Which biaxial strain in the (001) plane gives In3Ni2Pd (Cmmm) a density of 8.274 g/cm³, within 0.010 g/cm³? We answer this with CHGNet 0.3.0 calculations in the chgnet package. The answer has to come from a fixed set of settings, because runs are possible only at 0, +1, +2 and +3 %.

We start with +3 % and obtain 8.197 g/cm³. The value so far is too low. Since stretching a crystal usually lowers its density, we move to +1 %, which gives 8.346 g/cm³. If we draw a straight line through the last two results, it hits the target near +2.0 %. At +2 %, the nearest setting, we obtain 8.274 g/cm³. This is within the tolerance, so the search stops here.